The question now is which of 12 crystals of space group Cm that contain germanium has a Young's modulus of 145 GPa, to within 5 GPa. I calculate the Young's modulus with PET-OMat-S in UPET, one candidate at a time. The table below lists the volume per atom of every candidate, taken from earlier calculations.

```
candidate    volume per atom (Å³)
TaSi4Ge5                   22.931
VW3Si7Ge                   13.714
Si6GeSnC4                  13.870
Ni2SiGe                    12.883
HfTaSi3Ge                  16.133
Ge6SnPbTe8                 29.995
TiTaSiGe                   16.148
Si7GeSnC3                  15.514
Pd6Pt2SiGe7                16.517
SiGe4Sn5                   29.363
SiGe8SnC2                  20.144
GePb6C5                    21.208
```

Among crystals of space group Cm that contain germanium, a larger volume per atom has mostly gone with a lower Young's modulus in earlier results, so I let that steer the search.

Starting with Si6GeSnC4, I get 206 GPa.

Since the value lies above the target, I choose a crystal with a larger volume per atom. This is Pd6Pt2SiGe7 (16.517 Å³), which gives 123 GPa.

A linear estimate from the last two runs gives a volume per atom of about 15.815 Å³. The closest candidate still available is Si7GeSnC3, at 15.514 Å³, and it comes out at 147 GPa.

The result lies within the tolerance of the target, which makes this the crystal I wanted.